### A target effective hole mass among crystals of four elements

We have 9 crystals of four elements. We want one whose effective hole mass is 0.394 mₑ, give or take 0.060 mₑ. Candidates are calculated one by one with PBE in Quantum ESPRESSO 7.5. The table shows the band gap for every candidate, taken from earlier calculations.

| candidate | structure | band gap (eV) |
|---|---|---|
| AlGaSb2N4 | Pm | 0.53 |
| Ge6SnTe6Se | Cm | 0.43 |
| ScNbSn2O6 | Amm2 | 2.38 |
| Li3SbTe4O12 | P1 | 2.43 |
| La2MgTiO6 | P4/mmm | 1.91 |
| TiSi2SnO8 | Immm | 1.87 |
| MgZnCd2Se4 | I-4 | 1.10 |
| MgZn3SeS3 | R3m | 1.58 |
| Sc10GaInN12 | C2/m | 0.47 |

We use a rule from earlier results for crystals of four elements. A larger band gap usually comes with a larger effective hole mass. This guides the choice.

The first candidate is TiSi2SnO8. Its effective hole mass comes out at 1.735 mₑ.

That is too high. So we pick a crystal with a smaller band gap: Ge6SnTe6Se, whose band gap is 0.43 eV. It gives 0.214 mₑ.

A straight line through the last two results puts the target at a band gap of about 0.60 eV. Of the candidates left, AlGaSb2N4 comes nearest, at 0.53 eV, and it gave 1.119 mₑ.

Too high. The next candidate should have a smaller band gap. We take Sc10GaInN12 (0.47 eV), which gives 0.413 mₑ.

The search ends here. This crystal is the one.